Finding the pressure that gives LaGa2BiO6 (P4/mmm) a chosen lattice parameter c

At which pressure does the lattice parameter c of LaGa2BiO6 (P4/mmm) reach 7.77 Å, within 0.01 Å? Calculations with SevenNet-l3i5 in SevenNet answer this. For this question the available settings are 0, 2.5, 5 and 10 GPa. No other values can be computed.

At 0 GPa, the first run yields 7.79 Å. It is known that pressure usually shortens the lattice parameters. As the value obtained so far is too high, the search moves to 5 GPa, and the result there is 7.73 Å. Following a straight line through the last two runs, the target lies near 1.7 GPa. The next run uses 2.5 GPa, the nearest setting, and gives 7.76 Å. The target, 7.77 Å, is reached within the tolerance, so the search ends.

The following table records each of these runs in sequence, from the first to the last.

| pressure (GPa) | c (Å) |
|---|---|
| 0 | 7.79 |
| 5 | 7.73 |
| 2.5 | 7.76 |